# Finding a crystal with a chosen formation energy among crystals that contain ruthenium

The question in this section is which of 13 crystals that contain ruthenium has a formation energy of -0.51 eV/atom, to within 0.08 eV/atom. The formation energy was calculated one candidate at a time with PBEsol in GPAW. The mean atomic mass was already available for all the candidates and is listed below.

```json
[
  {"candidate": "Ru5Si3Ge2", "structure": "P2/m", "mean atomic mass (u)": 73.5},
  {"candidate": "IrRu3Ge4", "structure": "R3", "mean atomic mass (u)": 98.2},
  {"candidate": "NbRu6Mo", "structure": "P-6m2", "mean atomic mass (u)": 99.4},
  {"candidate": "SrCaRu2O6", "structure": "Imm2", "mean atomic mass (u)": 42.6},
  {"candidate": "CoRu2Si6", "structure": "Immm", "mean atomic mass (u)": 47.7},
  {"candidate": "Ru2BiAsO6", "structure": "R3", "mean atomic mass (u)": 58.2},
  {"candidate": "TiNiPtRu", "structure": "P4mm", "mean atomic mass (u)": 100.7},
  {"candidate": "TaRuWMo", "structure": "F-43m", "mean atomic mass (u)": 140.5},
  {"candidate": "RuWCN", "structure": "P6_3mc", "mean atomic mass (u)": 77.7},
  {"candidate": "TiRuBi2O6", "structure": "C2/m", "mean atomic mass (u)": 66.3},
  {"candidate": "TaNbRu6", "structure": "P4/mmm", "mean atomic mass (u)": 110.0},
  {"candidate": "TiAgRu2", "structure": "I-4m2", "mean atomic mass (u)": 89.5},
  {"candidate": "HfTiRu2O8", "structure": "P4mm", "mean atomic mass (u)": 46.4}
]
```

Earlier results for crystals that contain ruthenium show that those with a higher mean atomic mass mostly have a higher formation energy, and this was used to guide the choice of candidates.

For the first candidate, RuWCN, the formation energy is 0.18 eV/atom. Since the result is too high, I moved to CoRu2Si6, whose mean atomic mass is lower at 47.7 u, and this gives -0.45 eV/atom. As this falls within the tolerance, this crystal is the one sought, and no further crystals were examined.